Goal of this workflow: an electron affinity of 3.690 eV (within 0.020 eV) for Ge (P6_3/mmc), reached by adjusting the thickness of a hydrogen-capped film with (10-10) faces. Each run is a PBEsol calculation in the unnamed code. You can choose from 3.5, 6.9, 10.4 and 13.9 Å. Other settings cannot be run.

We start at 13.9 Å and get 3.746 eV. With the first run at the end of the range already too high, every remaining candidate lies on one side. The workflow picks 6.9 Å and obtains 3.556 eV. We now know the target falls between 6.9 Å and 13.9 Å. At 10.4 Å, between the two, we get 3.679 eV. Since the value is within the tolerance, the workflow stops at this point.